## Finding a crystal with a target elastic constant C44 among crystals of space group P3m1

Which of 10 crystals of space group P3m1 has an elastic constant C44 of 6.75 GPa, within 0.30 GPa? We calculate the elastic constant C44 of one candidate at a time with MACE-MPA-0+D3(BJ) in MACE. The following table collects the mean nearest-neighbour distance of each candidate, as known from earlier calculations.

| candidate | mean nearest-neighbour distance (Å) |
|---|---|
| MgBeHg2S4 | 2.344 |
| Mg2Cd4Te3Se3 | 2.681 |
| In4I3Cl | 3.068 |
| In6SbAs2P3 | 2.592 |
| GaIn3S4 | 2.492 |
| In2SeS | 2.597 |
| GaIn3Te2SeS | 2.662 |
| Mg2Hg4Te3Se3 | 2.692 |
| Mg2Zn4Te3Se3 | 2.540 |
| MgZnCd2Te4 | 2.755 |

Earlier data on crystals of space group P3m1 suggest that the mean nearest-neighbour distance and the elastic constant C44 move apart: a larger mean nearest-neighbour distance mostly comes with a lower elastic constant C44. The choice of candidates follows this. Mg2Cd4Te3Se3 goes first, with an elastic constant C44 of 10.52 GPa. Too high. We turn to In4I3Cl, whose mean nearest-neighbour distance is larger at 3.068 Å, and obtain 6.82 GPa. This is the crystal the search is after, found after two runs.